## The share of Hf replaced by Sn at which ZrHf3O8 (I-42m) attains a given lattice parameter c

Calculations with PBE in GPAW serve to find the share of Hf replaced by Sn at which the lattice parameter c of ZrHf3O8 (I-42m) equals 10.5797 Å within 0.0200 Å. Runs could be performed at 0, 33.3, 66.7 and 100 % and at no other settings.

A first calculation at 0 % gives 10.4739 Å. The value from the first run, made at an extreme setting, lies below the target. With the search thus confined to one side, 66.7 % follows and gives 10.6860 Å. Drawn through the last two runs, a straight line meets the target at about 33 %. The next run is at 33.3 %, the nearest setting, and gives 10.5828 Å. This is close enough to the target, and three runs suffice.